Searching crystals of space group C2 for a wanted formation energy

Among 10 crystals of space group C2, I searched for one with a formation energy of −2.325 eV/atom, to within 0.090 eV/atom, calculating candidates one by one with PBE in VASP.

The mean nearest-neighbour distance of each candidate is known from earlier calculations:

| candidate | mean nearest-neighbour distance (Å) |
|---|---|
| RbKBi2O4 | 2.2866 |
| GaInTeS | 2.6222 |
| LuScGe2O7 | 1.8391 |
| In4Ag3AuI4N4 | 2.3342 |
| ZrHf3Ta2N6 | 2.2277 |
| K4Na4SiGe3As8 | 2.7740 |
| GaTlTeSe | 2.7368 |
| Al7InAs2P6 | 2.4096 |
| Fe2CoNi3 | 2.4783 |
| CuAuSn4Bi4 | 2.8902 |

In earlier results for crystals of space group C2, the mean nearest-neighbour distance and the formation energy mostly rise together, with a larger mean nearest-neighbour distance usually meaning a higher formation energy. This guides my choice.

The first run, on Al7InAs2P6, gives −0.539 eV/atom.

That is too high, so I take a crystal with a smaller mean nearest-neighbour distance: ZrHf3Ta2N6, with 2.2277 Å. It gives −1.492 eV/atom.

Too high, so I move to a smaller mean nearest-neighbour distance and pick LuScGe2O7 (1.8391 Å). The result is −2.600 eV/atom.

The search did not reach −2.325 eV/atom. Based on what I have computed and on the rule behind the search, the mean nearest-neighbour distance should be somewhere between 1.8391 Å and 2.2277 Å. None of the untested candidates lies in that range. My closest result is −2.600 eV/atom, which I obtained for LuScGe2O7.